# Search over share of Ge replaced by C for a target density in SiGe (Ama2)

The search described below seeks the share of Ge replaced by C at which SiGe (Ama2) has a density of 3.440 g/cm³, within 0.040 g/cm³, with every run done with PBE in VASP. Runs are available at 0, 25, 50, 75 and 100 % and at no other settings, which means the setting in question can only be one of these.

The first run, at 50 %, gives 3.728 g/cm³.

As the result is too high and the direction of change is not yet known, the next run is placed at 0 %, which yields 3.808 g/cm³.

The previous step moved away from the target, so the calculation is repeated at 100 %, on the other side, giving 2.934 g/cm³.

The runs at 50 % and 100 % fall on either side of the target, and a run at 75 %, between them, gives 3.452 g/cm³.

This lies within the tolerance, so the search ends here after four runs.